At which pressure does the mean nearest-neighbour distance of Si5Ge (Pmma) reach 2.325 Å, within 0.002 Å? Calculations with Tersoff in LAMMPS answer this. Calculations are available only at 0, 1.5, 3 and 4.5 GPa.

Starting at 0 GPa, the value is 2.359 Å.

1.5 GPa comes next and gives 2.347 Å. It was chosen because the value so far is too high and pressure usually brings the atoms closer together.

By a straight line through the last two points the target lies at about 4.2 GPa. The run at 4.5 GPa, nearest to it, gives 2.326 Å.

The result is within the tolerance, and no further run is needed.